The aim is a density of 6.793 g/cm³ (tolerance 0.020 g/cm³) for YGa5Co (P4/mmm), to be reached by varying the pressure. Calculations use PBE in the unnamed code. Calculations are available only at 0, 1.5, 3 and 6 GPa.

The search begins at 0 GPa, with a result of 6.747 g/cm³. The value obtained so far is too low. It is known that pressure raises the density, so the search moves to 1.5 GPa and obtains 6.861 g/cm³. No available setting meets the tolerance. The target 6.793 g/cm³ falls between the results for 0 GPa and 1.5 GPa, of which 0 GPa comes closest at 6.747 g/cm³, and a straight line between them reaches the target near 0.6 GPa.